At which pressure does the lattice parameter a of SnO2 (rutile) come to 4.6260 Å, within 0.0050 Å? Calculations with LDA in Quantum ESPRESSO are used to answer this. Runs are possible at 0, 4, 8 and 12 GPa only, so the answer has to be one of these settings.

The search begins at 0 GPa, with a result of 4.7225 Å. So far the result is too high, and because pressure usually shortens the lattice parameters, the search moves to 4 GPa. There the calculation gives 4.6866 Å. According to a straight line through the two latest runs, the target should be met near 10.8 GPa. The nearest setting, 12 GPa, gives 4.6239 Å. Here the target of 4.6260 Å is met within the tolerance, after three runs in total.

In the table below, the runs described so far are listed in the order in which they were carried out.

```json
[
  {"pressure (GPa)": 0, "a (Å)": 4.7225},
  {"pressure (GPa)": 4, "a (Å)": 4.6866},
  {"pressure (GPa)": 12, "a (Å)": 4.6239}
]
```